Which of 12 crystals of two elements has a minimum direct gap of 0.752 eV, within 0.100 eV? To answer this, the minimum direct gap is computed with LDA, using CP2K 2026.2, for one candidate at a time. Structural relaxation was done separately, with rev-vdW-DF2, before the properties were calculated.

Each candidate's mean atomic mass is known beforehand and appears in the following table.

```
candidate  structure  mean atomic mass (u)
Y2Se3           Pnma                  82.9
MoTe2            R3m                 117.0
MoTe2       P6_3/mmc                 117.0
PbO             Cmce                 111.6
BN          P6_3/mmc                  12.4
MgBr2      CdI2 type                  61.4
MoO3            Pnma                  36.0
Tl4O3         P2_1/m                 123.6
SnSe            Pnma                  98.8
SnO             Cmce                  67.4
GeO           Cmc2_1                  44.3
BN             P-6m2                  12.4
```

Among crystals of two elements, a higher mean atomic mass has mostly gone with a smaller minimum direct gap in earlier results, and the search makes use of this.

The first calculation is made for MgBr2 and yields 3.890 eV.

Because the last result is too high, the search moves to a crystal with a higher mean atomic mass, namely Tl4O3 (123.6 u). The result is 0.806 eV.

Since this result is within the tolerance of the target value, the search among the candidates is complete.